We ask at which strain along [110] under uniaxial stress the volume per atom of CuSe (P4/nmm) reaches 18.016 Å³, within 0.008 Å³. We answer this with PBE+D3(BJ) calculations in VASP. Calculations are available only at -0.8, 0, +0.8 and +1.6 %.

At +1.6 %, the first calculation yields 18.114 Å³.
The result to date is too high. The next step follows from the fact that stretching a crystal usually gives it more volume. Setting +0.8 % gives 18.064 Å³.
A straight line through the last two runs reaches the target near +0.03 %. The nearest available setting is 0 %. It gives 18.011 Å³.
The result 18.011 Å³ at 0 % lies within the tolerance. The search ends after three runs.